We want to know at what biaxial strain in the (100) plane the mean nearest-neighbour distance of AlWO4 (C2/m) comes to 1.9035 Å, give or take 0.0007 Å. To find out, we run r2SCAN in VASP. The available settings are 0, +1, +2 and +3 %. Nothing in between can be computed.

Our starting point is 0 %, with a result of 1.8967 Å. The result so far is too low. Since stretching a crystal usually moves its atoms apart, the next run uses +1 %, which gives 1.9034 Å. The result lies within the tolerance, which completes the search.